Among 14 crystals of two elements, I looked for one with a band gap of 6.9 eV, within 0.2 eV. I calculated the band gap with HSE06@PBE in GPAW, one candidate at a time. The geometries were relaxed with r2SCAN+D3(BJ) in a separate step before I ran these calculations.

I already had the mean atomic mass of each candidate. The list follows.

| candidate | mean atomic mass (u) |
|---|---|
| GaTe (R3m) | 98.7 |
| SnS2 (CdI2 type) | 60.9 |
| PCl3 (P6_3) | 34.3 |
| Bi2Se3 (Pnma) | 131.0 |
| SI (Aea2) | 79.5 |
| AsI3 (P6_3) | 113.9 |
| BiBr3 (P6_322) | 112.2 |
| MgCl2 (CdI2 type) | 31.7 |
| AsS (C2/c) | 53.5 |
| S3Cl2 (P2_1/c) | 33.4 |
| WSe3 (P4/mbm) | 105.2 |
| CdCl2 (R-3m) | 61.1 |
| SnBr4 (P-43m) | 87.7 |
| HfS3 (P2_1/m) | 68.7 |

In my earlier results for crystals of two elements, those with a higher mean atomic mass mostly have a smaller band gap. I used this to guide the choice, but only within crystals of two elements.

First I calculated BiBr3 and got 2.6 eV. That is too low, so I moved to a crystal with a lower mean atomic mass: MgCl2, at 31.7 u. It gave 6.9 eV. With this result within the tolerance, the search is over after two runs, and this is the crystal I was after.